Control of refractive index at 193 nm in Mg3BN3 (P4/mmm) by biaxial strain in the (001) plane

The aim is to find the biaxial strain in the (001) plane at which Mg3BN3 (P4/mmm) has a refractive index at 193 nm of 2.211, within 0.002. The refractive index at 193 nm is calculated with HSE12s in VASP. The structures used here had been relaxed with HSE06 in a previous step. The available settings are limited to -2, -1, 0, +1 and +2 %.

At +2 %, the first run yields 2.291. Settings on only one side remain after the first run, at an extreme setting, returned a value that is too high. Running +1 % next gives 2.237. The value moved toward the target without reaching it. A run further on, at 0 %, gives 2.215.

The change was in the right direction, though too small, so -1 % is tried next, with 2.210. This run is within the tolerance, and the search concludes after four runs. By interpolation, the setting for exactly 2.211 is about -0.80 %.